Finding the biaxial strain in the (11-20) plane that gives BP (wurtzite) a chosen minimum direct gap

The goal is the biaxial strain in the (11-20) plane at which BP (wurtzite) has a minimum direct gap of 2.629 eV, to within 0.030 eV. Each run uses PBE in PySCF. The structures were relaxed beforehand with PBEsol. The choice of setting is limited to -3.6, -2.4, -1.2 and 0 %.

The first run, at 0 %, gives 2.795 eV.

The value from the first run is too high. That run used an extreme setting, so every remaining setting lies on one side. We try −1.2 % next and get 2.623 eV.

Close enough to the target of 2.629 eV. The search ends after two runs.